This search goes through 14 crystals of space group F-43m to find a density of 6.125 g/cm³ within 0.200 g/cm³. The calculations use GFN1-xTB in tblite, one candidate at a time. Below, each candidate is listed with its known mean atomic mass.

```
candidate,mean atomic mass (u)
Si7PbC8,31.2
GaAlAs2,61.6
MgGa4CdO8,38.8
Ag8S,99.4
Al6GaBP8,30.6
Ga4CdSnO8,45.6
HfSi4GeN8,34.0
Si7SnC8,25.7
AlInP2,50.9
GaW4Se8,110.5
Al2AsP,40.0
LiTi4CuS8,37.0
HfSi5N8,30.8
Zr4CuAuSe8,89.8
```

Earlier results are available for crystals of space group F-43m. They show that the density mostly rises with the mean atomic mass, so a higher mean atomic mass points to a higher density. This guides the selection.

The first candidate is Si7PbC8, with a density of 4.374 g/cm³. Too low a result calls for a higher mean atomic mass. The candidate GaAlAs2, at 61.6 u, gives 4.486 g/cm³. This result is too low, so the next candidate should have a higher mean atomic mass. It is Zr4CuAuSe8, with a mean atomic mass of 89.8 u, and gives 6.285 g/cm³. Zr4CuAuSe8 meets the target with 6.285 g/cm³ after three runs.